Sought: a crystal, out of 12 crystals that contain titanium, whose electronic permittivity is within 0.2 of 4.3. Method: PBEsol. Program: Quantum ESPRESSO. One candidate per run. For each candidate, the band gap from earlier calculations is as follows.

```json
[
  {"candidate": "TiGeO4", "structure": "P2_1/c", "band gap (eV)": 1.48},
  {"candidate": "BaTiF6", "structure": "R-3m", "band gap (eV)": 4.53},
  {"candidate": "Ba2HfTiO6", "structure": "P4mm", "band gap (eV)": 2.47},
  {"candidate": "BaTi2PbO6", "structure": "Fm-3m", "band gap (eV)": 1.86},
  {"candidate": "TiNF", "structure": "half-Heusler", "band gap (eV)": 1.55},
  {"candidate": "TiO2", "structure": "P3_221", "band gap (eV)": 3.42},
  {"candidate": "Ba2TiSnO6", "structure": "Amm2", "band gap (eV)": 2.21},
  {"candidate": "BaTiO3", "structure": "cubic perovskite", "band gap (eV)": 1.79},
  {"candidate": "CaTiO3", "structure": "P4mm", "band gap (eV)": 2.22},
  {"candidate": "ZrHf2TiO8", "structure": "P-42m", "band gap (eV)": 3.42},
  {"candidate": "TiO2", "structure": "P6_3/mmc", "band gap (eV)": 3.34},
  {"candidate": "Ba2ZrTiO6", "structure": "Fm-3m", "band gap (eV)": 2.37}
]
```

For crystals that contain titanium, earlier results indicate that the electronic permittivity is mostly lower when the band gap is larger. This is used to select candidates.

1. First, BaTi2PbO6 is calculated, giving 7.7.
2. Too high. Moving to a larger band gap, TiO2 (P6_3/mmc) (3.34 eV) is calculated next and gives 3.2.
3. This is too low, so a crystal with a smaller band gap is next: Ba2HfTiO6, with a band gap of 2.47 eV. It gives 5.2.

Search ended without a match. From the results obtained and the search rule, the wanted crystal should have a band gap between 2.47 eV and 3.34 eV. No untried candidate falls in this interval. Closest result: Ba2HfTiO6, with 5.2.